**Choice of pressure for a required mean nearest-neighbour distance in Mg2Si (antifluorite)**

We need the pressure that brings the mean nearest-neighbour distance of Mg2Si (antifluorite) to 2.7218 Å, within 0.0020 Å. Runs are made with PBEsol in VASP. We can run at 0, 1, 2 and 3 GPa and at no other setting.

Start at 0 GPa. Result: 2.7387 Å.

The value so far is too high. Since pressure usually brings the atoms closer together, the next setting is 2 GPa. It gives 2.7087 Å.

By a straight line through the last two results, the target lies at about 1.1 GPa. Closest setting: 1 GPa. It gives 2.7232 Å.

The result is close enough to 2.7218 Å. The search ends here, after three runs.